We want a crystal with a maximum zone-centre phonon frequency without LO shift of 812.98 cm⁻¹, give or take 20.00 cm⁻¹, from a set of 11 crystals that contain chlorine. Each candidate gets its own PET-OMat-S+D3(BJ) calculation in UPET.

The table below gives the mean atomic mass of each candidate, which is known beforehand.

```
candidate    structure  mean atomic mass (u)
CuBiCl4           C2/m                  69.1
Sr3AsCl3         Pm-3m                  63.4
Cu2GeCl6           R-3                  45.8
Ti2Cd2P3Cl3       C2/m                  52.0
K2NiCl4         P4/mmm                  39.8
MgZnCl4           P2/m                  38.6
CdHgBr2Cl2      P2_1/m                  90.6
ZnHgNCl           P3m1                  78.9
Li2HCl            R-3m                  12.6
ScAlCl6             R3                  35.6
Ti3SnN4Cl4        Cmm2                  38.3
```

For crystals that contain chlorine, the mean atomic mass and the maximum zone-centre phonon frequency without LO shift have mostly moved in opposite directions in earlier results. So we pick candidates with that in mind. The first candidate is Cu2GeCl6. Its maximum zone-centre phonon frequency without LO shift comes out at 291.97 cm⁻¹. The value falls short, so we pick Li2HCl, with a lower mean atomic mass of 12.6 u. Its result is 800.16 cm⁻¹. That matches 812.98 cm⁻¹ within the tolerance, so this is our crystal.